To find the pressure at which CsAu (CsCl type) has a band gap of 0.83 eV (within 0.02 eV), I ran a series of WC calculations in FLEUR. Structural relaxation was carried out separately, with PBEsol, prior to these calculations. Please keep in mind that only 0, 2, 4 and 8 GPa can be computed. Intermediate settings are not accessible.

At 8 GPa, the calculation gives 0.45 eV.

Since the starting point was an extreme setting and the result was too low, the search can only move in one direction. The next candidate is 2 GPa, and it yields 0.67 eV.

A straight line through the last two runs reaches the target at about -2.4 GPa. The nearest available setting is 0 GPa, which gave 0.82 eV.

This lies within the tolerance, so the search ends here.